Among 13 films with (11-20) faces that contain carbon, which one has a work function equal to 4.69 eV, to within 0.05 eV? We answer this by calculating the work function of candidates in turn, using PBEsol in GPAW 26.7.0.

We begin with the mean nearest-neighbour distance of each candidate, known from previous calculations and set out below.

```
candidate         crystal structure   film  mean nearest-neighbour distance (Å)
MoC(11-20)                  WC type  4.3 Å                                 2.06
Ti2CO(11-20)                   R-3m  6.0 Å                                 2.03
TiNb4AlC2(11-20)              P-6m2  7.7 Å                                 2.28
VSiC2(11-20)                    R3m  9.3 Å                                 1.86
SiGePbC(11-20)                 P3m1  5.7 Å                                 2.07
Si2Ge3C(11-20)                 P3m1  5.6 Å                                 2.15
NbSiGeC(11-20)                 P3m1  5.5 Å                                 2.07
Ca2Y2As2C(11-20)              P-6m2  8.3 Å                                 2.56
MoSi3C4(11-20)                 P3m1  7.7 Å                                 1.86
AlInTeC(11-20)                  R3m  5.3 Å                                 2.22
SiPbC2(11-20)                  P3m1  8.5 Å                                 1.99
Si2GeC(11-20)                   R3m  7.0 Å                                 2.00
ZrTaC2(11-20)                  R-3m  4.8 Å                                 2.18
```

For films with (11-20) faces that contain carbon, earlier results indicate that the work function is mostly smaller where the mean nearest-neighbour distance is larger. We let this steer the search.

The search opens with MoC(11-20), which gives 4.29 eV.

That is too low, so we turn to a crystal with a smaller mean nearest-neighbour distance: Si2GeC(11-20), whose mean nearest-neighbour distance is 2.00 Å. It gives 4.72 eV.

This is the crystal that meets the target of 4.69 eV, and we stop after two runs.